### KN3 (I4/mcm): volume per atom against biaxial strain in the (001) plane

Calculations with PBEsol in VASP are used to find a suitable biaxial strain in the (001) plane for KN3 (I4/mcm). The target is a volume per atom of 29.7 Å³. The tolerance is 0.1 Å³. The available settings are limited to -1, 0, +1 and +2 %.

The search starts at 0 %. The result is 28.6 Å³. The current value is too low. It is known that stretching a crystal usually gives it more volume. The search therefore moves to +2 %, which gives 29.7 Å³. The result matches the target of 29.7 Å³ within the tolerance. No further runs are needed.